### Minimum direct gap across films that contain iodine: looking for a match

Goal: among 16 films that contain iodine, one with a minimum direct gap of 3.59 eV, within 0.10 eV. I run PBEsol in Quantum ESPRESSO on the candidates one after the other.

I collected the mean nearest-neighbour distance of the candidates from earlier calculations:

```json
[
  {"candidate": "PbI2(001)", "crystal structure": "rutile", "film": "7.1 Å", "mean nearest-neighbour distance (Å)": 3.10},
  {"candidate": "Cs2IF(100)", "crystal structure": "P4/mbm", "film": "4.4 Å", "mean nearest-neighbour distance (Å)": 3.00},
  {"candidate": "CsBaI3(100)", "crystal structure": "Pnma", "film": "9.1 Å", "mean nearest-neighbour distance (Å)": 3.45},
  {"candidate": "Sr2IN(11-20)", "crystal structure": "R-3m", "film": "7.9 Å", "mean nearest-neighbour distance (Å)": 2.64},
  {"candidate": "NaI(001)", "crystal structure": "rock salt", "film": "12.8 Å", "mean nearest-neighbour distance (Å)": 3.16},
  {"candidate": "TlI(001)", "crystal structure": "–", "film": "8 Å, Tl at the surface", "mean nearest-neighbour distance (Å)": 3.13},
  {"candidate": "CaHgI2F2(11-20)", "crystal structure": "R-3m", "film": "7.8 Å", "mean nearest-neighbour distance (Å)": 2.40},
  {"candidate": "Cd2PI(11-20)", "crystal structure": "R3m", "film": "4.3 Å", "mean nearest-neighbour distance (Å)": 2.54},
  {"candidate": "BaIF(100)", "crystal structure": "P4/nmm", "film": "9.2 Å", "mean nearest-neighbour distance (Å)": 2.87},
  {"candidate": "PtI2(010)", "crystal structure": "P2_1/c", "film": "8.5 Å", "mean nearest-neighbour distance (Å)": 2.59},
  {"candidate": "NaIO4(001)", "crystal structure": "I4_1/a", "film": "5.9 Å", "mean nearest-neighbour distance (Å)": 1.90},
  {"candidate": "Mg2AsI(11-20)", "crystal structure": "P3m1", "film": "4.1 Å", "mean nearest-neighbour distance (Å)": 2.72},
  {"candidate": "KNa2I3(001)", "crystal structure": "–", "film": "10 Å, Na at the surface", "mean nearest-neighbour distance (Å)": 3.28},
  {"candidate": "Rb2ICl(110)", "crystal structure": "P4/mmm", "film": "14.6 Å", "mean nearest-neighbour distance (Å)": 3.43},
  {"candidate": "BaSrI2F2(11-20)", "crystal structure": "R-3m", "film": "8.5 Å", "mean nearest-neighbour distance (Å)": 2.82},
  {"candidate": "Cs2KI3(001)", "crystal structure": "–", "film": "10 Å, Cs at the surface", "mean nearest-neighbour distance (Å)": 3.50}
]
```

From what I have seen before for films that contain iodine, the mean nearest-neighbour distance and the minimum direct gap tend to rise together. I pick candidates on that basis. I started with PtI2(010) and got 0.72 eV. Below target. Next candidate: Cs2KI3(001), mean nearest-neighbour distance 3.50 Å, which is larger. It gives 3.78 eV. The linear estimate from the last two results is a mean nearest-neighbour distance of about 3.44 Å. The closest remaining candidate is Rb2ICl(110), at 3.43 Å, which gives 3.66 eV. This is within tolerance, so the search ends here after three runs.